### The band gap of crystals of space group P-6m2: looking for a match

Which of 11 crystals of space group P-6m2 has a band gap of 5.5 eV, within 0.1 eV? We calculate the band gap with HSE06 in VASP 6.6.1, one candidate at a time. The atomic positions and cell shapes were relaxed in advance, using r2SCAN. We already know the mean atomic mass of all candidates, as the following table shows.

| candidate | mean atomic mass (u) |
|---|---|
| YNbN2 | 52.46 |
| La2BeSb2Te | 109.66 |
| La2HS2F | 60.32 |
| Lu2BeP2S | 75.49 |
| Mg4ZnNi3O8 | 29.17 |
| TiSiO4 | 23.32 |
| ScAlN2 | 24.99 |
| V2SiS2N2 | 31.73 |
| Cr2SbTe | 88.34 |
| Cd3Te2Se | 111.90 |
| La2HSe2F | 75.96 |

Among crystals of space group P-6m2, a higher mean atomic mass usually goes with a smaller band gap, according to earlier results. This helps us decide which candidate to try next.

The first candidate is Mg4ZnNi3O8, and its band gap comes out at 2.5 eV. Too low. The next candidate should have a lower mean atomic mass, so we pick TiSiO4, with 23.32 u, and get 5.6 eV. This is the crystal that meets the target, found after two runs.